Which of 10 crystals that contain caesium has a minimum direct gap of 3.74 eV, within 0.20 eV? The minimum direct gap is calculated with PBEsol in SIESTA 5.4.2, one candidate at a time.

For all candidates the mean atomic mass is known beforehand:

```json
[
  {"candidate": "CsBaH3", "structure": "cubic perovskite", "mean atomic mass (u)": 54.65},
  {"candidate": "CsLi2Cl3", "structure": "Cmcm", "mean atomic mass (u)": 42.19},
  {"candidate": "Cs2YAgF6", "structure": "Fm-3m", "mean atomic mass (u)": 57.66},
  {"candidate": "Cs2TaNbO6", "structure": "Pmm2", "mean atomic mass (u)": 63.57},
  {"candidate": "CsTlICl", "structure": "P4mm", "mean atomic mass (u)": 124.91},
  {"candidate": "Cs2LiYCl6", "structure": "Fm-3m", "mean atomic mass (u)": 57.44},
  {"candidate": "CsReO4", "structure": "I4_1/amd", "mean atomic mass (u)": 63.85},
  {"candidate": "Cs2CuAsCl6", "structure": "Fm-3m", "mean atomic mass (u)": 61.70},
  {"candidate": "CsCd4As3", "structure": "P4/mmm", "mean atomic mass (u)": 100.91},
  {"candidate": "Cs2ZrF6", "structure": "P-3m1", "mean atomic mass (u)": 52.34}
]
```

Earlier results for crystals that contain caesium show that those with a higher mean atomic mass mostly have lower values of minimum direct gap. This guides the choice.

First comes Cs2ZrF6, which gives 6.91 eV. This is more than the target, which points toward a higher mean atomic mass. CsCd4As3, with 100.91 u, gives 0.19 eV. That is too low, so a crystal with a lower mean atomic mass comes next: CsBaH3, with 54.65 u. It gives 1.96 eV. For a target of 3.74 eV, the search rule and the results so far narrow the mean atomic mass to between 52.34 u and 54.65 u. No untried candidate lies in this interval, so the search stops here. The closest result remains 1.96 eV, for CsBaH3.